The biaxial strain in the (110) plane at which the volume per atom of RuSn2 (I4/mcm) reaches 20.1 Å³, within 0.1 Å³, was determined from r2SCAN calculations performed with the unnamed plane-wave code. The available settings are restricted to -2, -1, 0, +1 and +2 %.

The search was started at -2 %, where 19.1 Å³ was found. The value obtained so far was too low. Since stretching a crystal usually gives it more volume, the search moved to 0 %, which gave 19.6 Å³. Linear estimation from the last two runs gives approximately +2.0 %. The calculation was therefore performed at +2 %, the nearest setting available, and gave 20.1 Å³. The deviation from the target of 20.1 Å³ is smaller than the tolerance, and the search was stopped at this point.